### Finding the number of layers at which MgCl2 (R-3m) reaches a target electron affinity

The question here is at which number of layers the electron affinity of MgCl2 (R-3m) reaches 1.76 eV, within 0.01 eV. Calculations with HSE06@PBE in GPAW are used to answer it. Structural relaxation had already been done with PBE+D3(BJ), and the calculations use those structures. Only the settings 1, 2, 3 and 4 layers were available for the runs.

A first run is made at 2 layers and gives 1.86 eV.

Since the value is too high and one run alone cannot show the direction, a second run follows at 3 layers, giving 1.90 eV.

Moving away from the target means the other side must be tried, so a run is made at 1 layer, which yields 1.75 eV.

Here the tolerance is met, and the search stops after three runs in total.